At which pressure does the lattice parameter a of SiSn3O8 (Cmmm) come to 6.44 Å, within 0.01 Å? Calculations with SevenNet-l3i5 in SevenNet are used to answer this. Only the following settings can be computed: 0, 5, 10, 15 and 20 GPa.

The search begins at 0 GPa, which gives 6.61 Å.
So far the result is too high. It is known that pressure usually shortens the lattice parameters. This points to 10 GPa as the next setting, and it gives 6.49 Å.
Fitting a straight line to the last two results puts the target near 14.2 GPa. The run is made at 15 GPa, the nearest available setting, giving 6.43 Å.
This meets the target within the tolerance. The search ends after three runs.